# Tuning the minimum optical phonon frequency of MgCdS2 (P3m1) by adjusting the pressure

Calculations with LDA, run in the unnamed code, are used to find the pressure that brings the minimum optical phonon frequency of MgCdS2 (P3m1) to 50 cm⁻¹, allowing 1 cm⁻¹ either way. The choice is limited, as the calculations can be carried out only at 0, 2, 4 and 8 GPa.

We begin at 8 GPa, which yields 36 cm⁻¹. The search began at an extreme setting, and the result came out too low. That leaves settings on one side only. Trying 2 GPa next gives 56 cm⁻¹.

On a straight line through the last two points, the target falls at about 3.8 GPa. The closest setting we can use is 4 GPa, and it yields 50 cm⁻¹. This falls within the tolerance of the target, and the search ends after three runs.

For reference, all the runs are gathered in the table that follows, in the order they were made.

```
pressure (GPa)  min. optical phonon at Γ (cm⁻¹)
8                                            36
2                                            56
4                                            50
```